This section determines, by PET-OMat-S calculations in UPET 0.3.1, the share of Al replaced by Sc for which the lattice parameter b of Al4GaInN6 (Cm) is 3.409 Å, within 0.020 Å. Calculations can be carried out only at the following settings: 0, 25, 50, 75 and 100 %.

The search begins at 25 %, where the result is 3.265 Å.

This value is too low, and a single run does not show which way to go. A second run is therefore made at 50 %, giving 3.331 Å.

A straight line through the last two runs reaches the target at about 80 %. The nearest available setting, 75 %, gives 3.416 Å.

As this is within the tolerance of the target value, no further runs were made. The search required three runs.